**Control of the minimum direct gap of BaSr3F8 (R-3m) by the biaxial strain in the (0001) plane**

For BaSr3F8 (R-3m), the biaxial strain in the (0001) plane is sought at which the minimum direct gap comes to 6.88 eV within 0.01 eV. The runs use PBEsol in Quantum ESPRESSO. Calculations are available only at the following settings: -1, -0.5, 0, +0.5 and +1 %.

A first run is made at 0 %. It gives 6.82 eV. This is too low, and one run does not show which way to go. A second run at −0.5 % gives 6.85 eV.

A straight line through the two latest runs gives about −1.00 %. Rounded to the nearest setting, −1 %, the run yields 6.88 eV. The target of 6.88 eV is thus met within the tolerance, and the search stops here.